# Screening crystals of space group Pmm2 for a given value of effective electron mass

Among 10 crystals of space group Pmm2, the aim is to find a crystal with an effective electron mass of 0.42 mₑ, within 0.02 mₑ. The calculations use PBE in VASP and treat one candidate at a time.

Earlier calculations provide the band gap for every candidate, as listed in the table.

```
candidate    band gap (eV)
AlGaAsP               1.49
Zr2HfSiO8             1.63
BaSrHfTiO6            2.49
Ta3NbO10              1.79
YAl3Ga2N6             0.39
CsInSO                0.30
Ge8Te3Se3S2           0.32
YScAl2N4              0.83
SrHgPCl               0.44
MgZn3Te4              1.28
```

The search is guided by earlier results for crystals of space group Pmm2, in which those with a larger band gap mostly also have a larger effective electron mass.

1. Starting with Ge8Te3Se3S2, the calculation gives 0.20 mₑ.
2. With the value too low, a candidate with a larger band gap follows. AlGaAsP, whose band gap is 1.49 eV, gives 0.14 mₑ.
3. Against the rule of thumb, AlGaAsP took the result further from the target. The band gap is therefore not all that matters, and the search proceeds. With the value too low, a candidate with a larger band gap follows. BaSrHfTiO6, whose band gap is 2.49 eV, gives 0.70 mₑ.
4. The last two results, joined by a straight line, point to a band gap of about 1.99 eV. Running Ta3NbO10 (1.79 eV), the nearest remaining, gives 0.59 mₑ.
5. With the value too high, a candidate with a smaller band gap follows. Zr2HfSiO8, whose band gap is 1.63 eV, gives 0.41 mₑ.

The target is reached with Zr2HfSiO8, at 0.41 mₑ. In total, five runs were made.